## Target maximum atomic spin moment for VCrTe2Se2 (P-6m2) and the biaxial strain in the (0001) plane that yields it

The maximum atomic spin moment of VCrTe2Se2 (P-6m2) depends on the biaxial strain in the (0001) plane. Which biaxial strain in the (0001) plane gives 2.271 μB, within 0.030 μB? rev-vdW-DF2 calculations in VASP 6.6.1 are used to find out. Runs are available only at -3, -1.5, 0, +1.5 and +3 %.

At -1.5 %, the first run gives 0.730 μB.

That is too low. One run does not show which way to go. A second run is made at -3 %. It gives 0.655 μB.

That step went the wrong way. The next run is at +1.5 % instead. It gives 2.252 μB.

That is close enough to 2.271 μB. Search done after three runs.